Searching among crystals that contain tin for a target minimum direct gap

The search covers 12 crystals that contain tin, looking for a minimum direct gap of 0.69 eV within 0.04 eV. I calculated the minimum direct gap for one candidate at a time, with HSEsol in VASP. The crystal structures themselves had been relaxed beforehand with a different method, rev-vdW-DF2. The table below gives the mean atomic mass of each candidate, which was known in advance.

```
candidate          mean atomic mass (u)
GeSnS2 (Pmn2_1)                   63.86
Zr2Sn2Se7S (P3m1)                 83.73
Sn4Se3S (Pm)                      92.98
GeSnS4 (P-3m1)                    53.26
ZrPt2SnS8 (P2)                    71.38
ZnSnSe2 (P-6m2)                   85.51
SnBiSbTe4 (R3m)                  137.12
ScSnSbTe4 (R3m)                  113.69
Sn2SeS (Pmn2_1)                   87.11
Ge2Sn2Te2SeS (Pm)                 93.61
ZnSnSeS (P-6m2)                   73.78
HgSnS2 (R3m)                      95.86
```

Earlier results for crystals that contain tin show that those with a higher mean atomic mass mostly have a smaller minimum direct gap. That gives a sensible way to choose which candidate to try. For the first run I took Sn4Se3S, and the result is 1.19 eV. The result is above the target. I therefore moved to a crystal with a higher mean atomic mass, namely ScSnSbTe4 (113.69 u), which gives 0.68 eV. This crystal is the answer, since its result is within the tolerance of the target.